Picking one of the crystals that contain tantalum by its density of states near the Fermi level

I looked for a crystal among 13 crystals that contain tantalum whose density of states near the Fermi level is 0.64 states/eV per atom to within 0.03 states/eV per atom, computing one at a time with r2SCAN in the unnamed code.

Each candidate's mean atomic mass is known in advance:

| candidate | structure | mean atomic mass (u) |
|---|---|---|
| TaAlCu | Imma | 90.49 |
| Ta2Nb4C3 | P-3m1 | 85.51 |
| Hf2TaN | Cmmm | 137.98 |
| TaAlN | P4/nmm | 73.98 |
| Ta2Cl | C2/m | 132.45 |
| TaAlCoCu | P4mm | 82.60 |
| TaAl | CsCl type | 103.97 |
| TaWC2 | Imm2 | 97.20 |
| ZrTa3C4 | Pmmm | 85.26 |
| TaMoN | P3m1 | 96.97 |
| ZrHfTa2Si2 | Fmm2 | 114.63 |
| Ta2AlW | P4_2/mmc | 143.18 |
| Zr3TaC4 | Pm-3m | 62.83 |

Among crystals that contain tantalum, those with a higher mean atomic mass have mostly had a higher density of states near the Fermi level in earlier results. That guides which candidate to try.

First candidate Ta2Nb4C3, result 0.25 states/eV per atom.

Fell short. Next, ZrHfTa2Si2, whose mean atomic mass is higher at 114.63 u, gives 0.51 states/eV per atom.

Joining the last two results by a straight line, the target falls at a mean atomic mass of about 129.19 u. Next is Ta2Cl, at 132.45 u: 0.65 states/eV per atom.

That is the one, so no further candidates need to be checked.